For NaMgAs (P4/nmm), the biaxial strain in the (001) plane is sought at which the in-plane stress equals 0.7 GPa within 0.2 GPa. The search uses LDA as implemented in GPAW. Calculations can be run only at the following settings: -2, -1, +1 and +2 %.

A first calculation at −1 % returns −0.8 GPa. It is known that more stretching needs more tensile stress. With the present value too low, the search therefore moves to +2 %, which returns 1.4 GPa. On a linear estimate from the two most recent runs, the target lies near +1.0 %. A run at +1 %, the nearest available setting, gives 0.7 GPa. That lies within tolerance of the target of 0.7 GPa, and the search stops after three runs.